The question for Co8Si3Ge5 (R3) is which pressure puts its lattice parameter c at 15.3976 Å, allowing 0.0100 Å either way. We find out with PET-MAD-S 1.6 calculations in UPET. Calculations were possible only at 0, 3, 6 and 9 GPa.

The search begins at 0 GPa, with a result of 15.6326 Å. The value so far is too high. Since pressure usually shortens the lattice parameters, the next setting should lie on the side that corrects this, so we try 6 GPa, which gives 15.4710 Å. The straight line through the last two points meets the target at roughly 8.7 GPa. At 9 GPa, the closest available setting, the result is 15.4011 Å. Since the result now agrees with the target within the tolerance, no further runs are needed.